Tuning the mean nearest-neighbour distance of TiW2 (Cmmm) by biaxial strain in the (001) plane

Using revPBE in the unnamed code, we look for the biaxial strain in the (001) plane at which the mean nearest-neighbour distance of TiW2 (Cmmm) comes to 2.7463 Å, with a tolerance of 0.0030 Å. Our runs are limited to the settings -1.5, -0.75, 0, +0.75 and +1.5 %.

The search starts at 0 %, where the result is 2.7165 Å.

The current value is too low, and stretching a crystal usually moves its atoms apart. The next setting is therefore +0.75 %. It returns 2.7315 Å.

A linear estimate from the last two points puts the target at about +1.49 %. The closest setting available is +1.5 %, and it yields 2.7465 Å.

This lies within the tolerance of the target, so the search ends after three runs.